Calculations with PET-OMAD-S in UPET 0.3.1 are used to search 11 single layers for one whose in-plane Young's modulus comes to 50.7 N/m, allowing a deviation of 3.0 N/m, with one candidate calculated at a time. Earlier calculations have already provided the mean nearest-neighbour distance for every candidate, and these values are collected below.

```
candidate,mean nearest-neighbour distance (Å)
Sc2Ge2S5,2.5729
ZrHfSnSe6,2.6711
BSb,2.1376
Ga2TeS,2.4649
ReTeSe,2.5777
W2MoTe6,2.7161
Ga6TeSe2S3,2.4168
GaTe,2.5474
Si5C3,1.8535
HfBrN,2.3600
Pb2SeS,2.7293
```

Earlier results for single layers show that those with a larger mean nearest-neighbour distance mostly have a lower in-plane Young's modulus, and this trend guides the choice of candidates.

1. For the first candidate, ReTeSe, the result is 59.6 N/m.
2. With the value too high, the next choice is ZrHfSnSe6, which has a larger mean nearest-neighbour distance of 2.6711 Å and gives 50.3 N/m.

With this result, the crystal in question is identified as the one that was sought, after two runs in total.